The question is which strain along [0001] under uniaxial stress brings the mean nearest-neighbour distance of InAlN2 (P3m1) to 1.9608 Å, within 0.0009 Å. Calculations with PET-OMat-S in UPET 0.3.1 answer it. Runs are available only at -4.5, -3, -1.5 and 0 %.

Run 1 at -3 % yields 1.9543 Å.
The last result was too low. Given that stretching a crystal usually moves its atoms apart, 0 % is chosen next. It yields 1.9673 Å.
The last two runs, joined by a straight line, put the target near -1.5 %. The run at -1.5 %, the closest setting available, gives 1.9602 Å.
The target was 1.9608 Å. This result is within tolerance, and the search stops here.

All runs described above are listed below in the order performed.

```
strain (%)  mean nearest-neighbour distance (Å)
-3                                       1.9543
0                                        1.9673
-1.5                                     1.9602
```